**Search of crystals that contain boron for a set value of shear modulus**

Among 13 crystals that contain boron, one with a shear modulus of 70 GPa is wanted, to within 8 GPa. The shear modulus is obtained for each candidate in turn with PBE, using the unnamed plane-wave code. For each candidate, the volume per atom is already known from previous calculations and is tabulated below.

| candidate | volume per atom (Å³) |
|---|---|
| InBP2 (P3m1) | 18.38 |
| Y2ScBN4 (I4/mmm) | 12.62 |
| BN (wurtzite) | 5.97 |
| B6Sb (R-3m) | 10.39 |
| ScBO3 (R-3c) | 10.25 |
| InBPN (P3m1) | 14.12 |
| Al2B2AsPN2 (P3m1) | 12.11 |
| LaLuRh6B4 (P6/mmm) | 13.47 |
| HfB2 (P6/mmm) | 9.96 |
| InB3O6 (C2) | 12.45 |
| YInB2N4 (Cm) | 12.84 |
| ScAlB2N4 (P-42m) | 9.00 |
| Ca3BAsO3 (P6_3/mmc) | 17.24 |

Previous work on crystals that contain boron shows that a larger volume per atom usually goes with a lower shear modulus. Within crystals that contain boron, this serves as a guide when choosing which candidate to calculate.

1. The first candidate is BN, with a shear modulus of 382 GPa.
2. This is too high, so the next candidate has a larger volume per atom: Ca3BAsO3, with 17.24 Å³. It gives 43 GPa.
3. Since the result falls short of the target, InBPN is chosen next for its smaller volume per atom of 14.12 Å³. Its value is 73 GPa.

This crystal matches the target within the tolerance and is the one sought.